**Target band gap search across crystals that contain silicon**

We go through 10 crystals that contain silicon one at a time, computing the band gap with LAK in VASP, until one lands within 0.10 eV of 2.62 eV. We take structures that were relaxed beforehand with PBE, not with the method of these calculations. Each candidate comes with a known mean atomic mass, as follows:

```
candidate,structure,mean atomic mass (u)
Ta2Si3C5,R3m,51
Ti3SiO8,C2/m,25
SnGeSiC,P3m1,58
Ge2SiN4,I-42d,33
SiO2,fluorite,20
CoPd3Si8,Cmmm,50
Co3NiSi8,Cmmm,38
PdPtIr2Si4,Pm,100
HfSi2SnO8,I-4m2,40
Hf3Si3N8,R-3m,52
```

Earlier results for crystals that contain silicon show that those with a higher mean atomic mass mostly have a smaller band gap. This guides the choice of candidates.

CoPd3Si8 goes first, with a band gap of 0.00 eV.

Below target, so a lower mean atomic mass is next: SiO2 (20 u) gives 2.57 eV.

This is the crystal we want, and the search ends.